Target: a mean nearest-neighbour distance of 1.9378 Å within 0.0300 Å. Candidates: 12 crystals that contain carbon. Calculations: SevenNet-0, SevenNet 0.13.0, one at a time. Each candidate, with its mean atomic mass, which is already known:

```
candidate   structure  mean atomic mass (u)
TaNb5C3N3       P-62m                  60.3
Si5Ge8Sn6C         Pm                  72.3
Ti4CN3           C2/m                  30.7
Si5Ge2C           R3m                  37.2
Nb2CN            Pnnm                  53.0
TiSi7C8          P3m1                  21.3
HfTiPC         P4/mmm                  67.3
TaW2CN2            Cm                  98.1
Si2GeC         P6_3mc                  35.2
La2BC3           Amm2                  54.1
HgSnCO            R3m                  86.8
SiCO4            P6_3                  17.3
```

Among crystals that contain carbon, a higher mean atomic mass has mostly gone with a larger mean nearest-neighbour distance in earlier results. The choice of candidate follows this trend. For Si5Ge2C, the first candidate, the mean nearest-neighbour distance is 2.2060 Å. The result exceeds the target. Next: SiCO4, whose mean atomic mass is lower (17.3 u). Result: 1.4256 Å. The last two results, joined by a straight line, place the target near a mean atomic mass of 30.4 u. Ti4CN3, with 30.7 u, comes nearest and gives 2.1237 Å. A straight line through the last two results puts the target at a mean atomic mass of about 27.1 u. Nearest among those left: TiSi7C8 (21.3 u), which gives 1.9015 Å. No crystal found. The mean atomic mass sought lies between 21.3 u and 30.7 u, as follows from the results so far and the rule guiding the search. None of the remaining untried candidates has a mean atomic mass there. Closest value: 1.9015 Å, for TiSi7C8.